Goal of this workflow: among 11 crystals that contain carbon, find one whose minimum direct gap is within 0.20 eV of 1.66 eV. The candidates are calculated one at a time in GPAW 26.7.0 at the MS2 level. We started from structures that had been relaxed with r2SCAN.

Each candidate's mean atomic mass is available from the outset and is listed below.

```
candidate,structure,mean atomic mass (u)
SnC,zinc blende,65.4
HfSiC2,P3m1,57.6
Si5SnC6,P3m1,27.6
ScAl3C3,P6_3/mmc,23.1
SiC,P6_3mc,20.0
CO2,rutile,14.7
Si7C,I-42m,26.1
Ba2Li2CS,P-6m2,55.4
CO2,P6_222,14.7
NaCNO,R3m,16.3
AgCSN,R3m,41.5
```

Previous results for crystals that contain carbon show minimum direct gap mostly decreasing as mean atomic mass increases, so the candidates are chosen with that in mind.

To begin, we calculate AgCSN and obtain 2.79 eV.

We need to come down, so we try HfSiC2, whose mean atomic mass of 57.6 u is higher. The calculation gives 1.50 eV.

Since the value is within the tolerance, this is the crystal the search was meant to find.